**Finding the thickness of a hydrogen-capped film with (110) faces that gives SiGe (zinc blende) a chosen ionisation energy**

We want to find the thickness of a hydrogen-capped film with (110) faces at which SiGe (zinc blende) has an ionisation energy of 4.495 eV, within 0.010 eV. To find it, we use calculations with PBEsol, carried out in Quantum ESPRESSO 7.5. Calculations are available only at the following settings: 5.9, 9.8, 13.8 and 17.7 Å.

The first run, at 17.7 Å, gives 4.405 eV.

Since the first run already sat at one end of the range of settings and its value was too low, the remaining candidates all lie on one side of it. Of these, 9.8 Å comes next, and it gives 4.496 eV. This lies close enough to the target, and we stop here.